Take MgAl (R-3m). Which strain along [1-100] under uniaxial stress gives it a mean nearest-neighbour distance of 2.991 Å, to within 0.001 Å? We'll find out by running EAM in LAMMPS 22 Jul 2025. We can't pick any setting we like. We can run at 0, +0.5, +1 and +1.5 %, and only there.

Start with +1 %. It comes out at 2.985 Å. The value is too low. To see which way it moves, we need a second run. At +1.5 % it's 2.980 Å.

Put a straight line through those two points. The target sits at roughly +0.40 %. We run +0.5 %, the nearest setting, and get 2.991 Å. This one is within the tolerance. So we are finished. It took three runs.